The aim is to find which of 13 crystals that contain titanium has a formation energy of -0.725 eV/atom, to within 0.100 eV/atom. The formation energy is calculated with PBEsol in Quantum ESPRESSO, one candidate at a time.

Each candidate is listed below together with its mean atomic mass, which is already known.

| candidate | structure | mean atomic mass (u) |
|---|---|---|
| TiNbC | P3m1 | 51 |
| TiTaMo | I4mm | 108 |
| CaTi2GeO6 | Fm-3m | 30 |
| Ti7NiSi8 | Pm | 39 |
| Ti3TaZn2Si2 | Cmme | 64 |
| TiMo3Ge8 | Pm | 76 |
| PbTiO3 | R3m | 61 |
| TiWMoC2 | R3m | 70 |
| Ti4GaSn | P-3m1 | 63 |
| TiPd | P4/nmm | 77 |
| ZrHf2TiO8 | P-4m2 | 52 |
| HfTi2NbSi8 | Amm2 | 49 |
| YTi2AgO6 | Pmn2_1 | 39 |

The choice is guided by earlier results for crystals that contain titanium: within that group, those with a higher mean atomic mass mostly show a higher formation energy.

The first calculation, for TiTaMo, yields -0.079 eV/atom. Since the result exceeds the target, TiMo3Ge8 is chosen next for its lower mean atomic mass of 76 u. Its value is -0.271 eV/atom. The result is above the target, which points to a crystal with a lower mean atomic mass. TiWMoC2, whose mean atomic mass is 70 u, gives -0.281 eV/atom. The value is too high. A crystal with a lower mean atomic mass is taken next, Ti4GaSn (63 u), and gives -0.415 eV/atom. On a straight line through the two latest results, the target corresponds to a mean atomic mass of about 47 u. Among the remaining candidates HfTi2NbSi8 is nearest, with 49 u. Its value is -0.625 eV/atom. The crystal sought has therefore been found, after five runs.